# Notes on pressure and the target lattice parameter b of CdH6C2 (P2_1/c)

Question: at which pressure does the lattice parameter b of CdH6C2 (P2_1/c) reach 7.21 Å, within 0.02 Å? Calculations with r2SCAN+D3(BJ) in the unnamed plane-wave code are used to find out. We can set up runs at 0, 2, 4 and 6 GPa and at no other setting.

First run at 6 GPa: 7.14 Å. Current value too low. As pressure usually shortens the lattice parameters, 2 GPa is the setting to try now. It gives 7.31 Å.

A straight line through the last two runs reaches the target at about 4.4 GPa. The nearest available setting is 4 GPa, which gives 7.21 Å. Close enough to 7.21 Å. Stopped after three runs.